We are given 9 crystals that contain aluminium and need one with an effective hole mass of 0.38 mₑ, to within 0.03 mₑ. Candidates are calculated one by one using PBEsol in VASP 6.6.1. From earlier calculations we already have the minimum direct gap for every candidate:

| candidate | minimum direct gap (eV) |
|---|---|
| GaAl3As4 (P3m1) | 1.050 |
| AlAuS2 (I-42d) | 0.729 |
| YAlAsP (R3m) | 1.601 |
| ZrAl2O5 (Cmcm) | 4.922 |
| Al3GaSb2As2 (Pmm2) | 0.455 |
| ScAl2GaO6 (P-3m1) | 3.373 |
| Ti2AlNi2Sb (R3m) | 0.487 |
| Sc8AlInN10 (P4/m) | 0.548 |
| Al4InSb5 (Cm) | 1.026 |

Since earlier results for crystals that contain aluminium show that a larger minimum direct gap mostly comes with a larger effective hole mass, the minimum direct gap serves as a guide.

We begin with ZrAl2O5 and obtain 1.13 mₑ.

Too high, then. Next is YAlAsP, whose minimum direct gap of 1.601 eV is smaller, and it yields 0.39 mₑ.

Here we have found the crystal in question, and no further run is needed.